Calculations with HSE06 in VASP serve to find the share of Ga replaced by Al at which the lattice parameter a of Ga2TeS2 (I4_1md) equals 7.122 Å within 0.002 Å. Runs could be performed at 0, 25, 50, 75 and 100 % and at no other settings.

The initial run at 25 % yields 7.135 Å. Since the value is too high and one run leaves the direction open, the next run is at 75 %, giving 7.109 Å.

A straight line through the last two runs reaches the target at about 50 %. The nearest available setting, 50 %, gives 7.123 Å. The result meets the target of 7.122 Å within the tolerance, so the search stops here.

The following table gives all runs in the order of their execution.

```
share replaced (%),a (Å)
25,7.135
75,7.109
50,7.123
```